The target is a volume per atom of 23.258 Å³ for Si5Sn (I-4m2), with a tolerance of 0.020 Å³. The strain along [100] under uniaxial stress is varied, and each setting is calculated with GFN1-xTB in tblite 0.8.0. Only the values -3.6, -2.4, -1.2 and 0 % can be sampled in the calculations.

The first run, at 0 %, gives 23.393 Å³. The value so far is too high. We know that stretching a crystal usually gives it more volume. The next run therefore used -1.2 %. It gave 23.266 Å³. This is within the tolerance of the target. The search ends here.